### Matching a set value of minimum direct gap in a screen of crystals that contain potassium

The search concerned 13 crystals that contain potassium. A minimum direct gap of 6.578 eV, with a tolerance of 0.200 eV, was to be found, and the candidates were calculated one at a time at the HSE06@PBE level with GPAW. Structural relaxation had been performed with r2SCAN before the calculations reported here. Known values of the mean atomic mass for the candidates are listed as follows.

\begin{tabular}{lr}
\hline
candidate & mean atomic mass (u) \\
\hline
KYSn2O6 (Fm-3m) & 46.1 \\
RbKCd2F6 (Fm-3m) & 46.3 \\
K4ZnBi2 (C222\_1) & 91.4 \\
K2PbF6 (Fm-3m) & 44.4 \\
KHf2BiS6 (P4/mmm) & 79.7 \\
K2SnAs2 (Ibam) & 69.3 \\
K2TaSbO6 (Fm-3m) & 47.7 \\
K2CaC2O6 (R-3m) & 21.7 \\
RbKS3 (Cmc2\_1) & 44.1 \\
K2MgCl4 (I4/mmm) & 34.9 \\
K4ZnHgCl8 (Pm) & 50.4 \\
KNaSe (half-Heusler) & 47.0 \\
Rb2KInF6 (Fm-3m) & 43.9 \\
\hline
\end{tabular}

Since, for crystals that contain potassium, a higher mean atomic mass has mostly been accompanied by a smaller minimum direct gap in earlier results, candidates are chosen with this in view.

A first calculation for K2SnAs2 gave 1.696 eV. Since the last result was too low, a candidate with a lower mean atomic mass was taken. For K2CaC2O6 (21.7 u), 6.540 eV was obtained. This crystal meets the tolerance and is recorded as the result of the search, which required two runs.